Search over pressure for LiAgSi2B2 (P-3m1), target lattice parameter c 7.7820 Å within 0.0300 Å, using MACE-MPA-0 in MACE 0.3.16. Settings other than 0, 1.5, 3, 4.5 and 6 GPa cannot be run.

Beginning at 0 GPa: 8.1571 Å.

So far the value is too high. It is known that pressure usually shortens the lattice parameters, so the next run uses 1.5 GPa and gives 8.0267 Å.

A straight line through the last two results points to about 4.3 GPa. 4.5 GPa is the nearest setting and gives 7.7869 Å.

This is within tolerance, and the search ends after three runs.